Among 14 crystals of two elements, a crystal with a minimum direct gap of 1.94 eV, within 0.10 eV, was sought. Candidates were calculated one after another using LDA in Elk. Structural relaxation had been done earlier with r2SCAN+rVV10, and those structures were used as input.

The candidates and their known mean atomic mass were as follows.

```
candidate  structure  mean atomic mass (u)
PbS        rock salt                119.63
MgS             Cmcm                 28.18
Se2C            Cmce                 56.65
SiS2       CdI2 type                 30.74
InS             R-3m                 73.44
Se2C            Pa-3                 56.65
CS2           rutile                 25.38
MoSe2       P6_3/mmc                 84.63
BN             P-6m2                 12.41
TlI        rock salt                165.64
SiC            P-6m2                 20.05
NiO2       CdI2 type                 30.23
SiH            P-3m1                 14.55
WS2         P6_3/mmc                 82.65
```

For crystals of two elements, earlier results indicated that minimum direct gap mostly fell as mean atomic mass rose, with a higher mean atomic mass giving a smaller minimum direct gap. Candidates were chosen accordingly.

1. The search began with WS2, whose minimum direct gap came out as 1.75 eV.
2. The value was too low. The search moved to a lower mean atomic mass with InS (73.44 u), which gave 0.54 eV.
3. InS went against the expected trend, moving the result away from the target. Since mean atomic mass did not account for this alone, the search continued. Since the last result fell short of the target, BN was tried next, as its mean atomic mass of 12.41 u was lower. It gave 4.31 eV.
4. The result was above the target, so the next candidate had a higher mean atomic mass. This was Se2C (Cmce) (56.65 u), which gave 1.95 eV.

The tolerance was met with this crystal, and the search ended.